The task is to find, among 12 crystals that contain potassium, a crystal whose minimum direct gap is 2.2 eV within 0.1 eV. The calculations use r2SCAN in VASP. They are done one candidate at a time. The atomic positions and cells had already been relaxed with PBE.

Each candidate's mean atomic mass is known in advance, as follows:

| candidate | structure | mean atomic mass (u) |
|---|---|---|
| KPb2IO6 | Fm-3m | 67.6 |
| KSbO3 | R-3 | 41.8 |
| K2Si2Pb2O7 | P-3 | 50.8 |
| K2SnBr6 | P2_1/c | 75.1 |
| KHfAsCl2 | P-6m2 | 72.7 |
| KLaZr2O6 | Fm-3m | 45.6 |
| KScHf2O6 | P4/mmm | 53.7 |
| KYTi2O6 | Amm2 | 32.0 |
| KAgH2O2 | Pm | 30.2 |
| KScCd2F8 | Cm | 38.4 |
| KBiO2 | C2/c | 70.0 |
| KAu3S2 | C2/m | 115.7 |

The trend holds within crystals that contain potassium. Earlier results link a higher mean atomic mass to a smaller minimum direct gap in most cases. So the mean atomic mass guides the choice. First candidate: KSbO3, with a minimum direct gap of 3.3 eV. The last result is too high. So the next candidate has a higher mean atomic mass: KBiO2, at 70.0 u. It gives 2.2 eV. The target was 2.2 eV. This crystal meets it, so the search stops here.